Target: an electron affinity of 3.35 eV for AuBr (single layer), within 0.01 eV, reached by adjusting the biaxial strain in its plane. Each run is a PBE calculation in Quantum ESPRESSO. Calculations are possible at -1, 0, +1 and +2 % and at no other setting.

At 0 %, the first result is 3.31 eV.
This lies below the target. For a second point, the run at -1 % gives 3.35 eV.
The target is reached within the tolerance, and the search is stopped.